Search over pressure for a chosen volume per atom in ZrTiPb2O6 (P4/mmm)

The aim is to find the pressure at which the volume per atom of ZrTiPb2O6 (P4/mmm) reaches 13.12 Å³, to within 0.02 Å³. The volume per atom is calculated with PBEsol in VASP 6.6.1. Calculations are available only at the following settings: 0, 2.5, 5 and 7.5 GPa.

The search begins at 5 GPa, which gives 12.78 Å³.

As the result to date is too low, and because pressure lowers the volume per atom, the search moves to 0 GPa. This gives 13.12 Å³. As this falls within the tolerance, the search is complete.